To find which of 10 crystals of three elements reaches a density of 7.0 g/cm³ to within 0.2 g/cm³, candidates were calculated in turn using PET-MAD-S 1.6 as implemented in UPET.

Each candidate's mean atomic mass, which is known in advance, appears in the following table.

```
candidate	structure	mean atomic mass (u)
AlB4P5	R3m	23
Al3Ga3Ag2	P-4m2	63
InAuTe2	I-42d	142
CdSiP2	P3m1	51
Zr4GeBi7	Pm	158
Sb2Te2Se	P2_1/m	116
Al2BiAs	R3m	84
K3AuO	Pm-3m	66
In3As2P	Imm2	88
Ge2Pb9C	P3m1	169
```

For crystals of three elements, earlier calculations indicate that the density is mostly higher where the mean atomic mass is higher. The search made use of this. The initial candidate, In3As2P, has a calculated density of 5.3 g/cm³. As the value is below the target, InAuTe2 is chosen next for its higher mean atomic mass of 142 u, and it gives 7.1 g/cm³. This crystal is therefore the one that was sought, and the search ended there.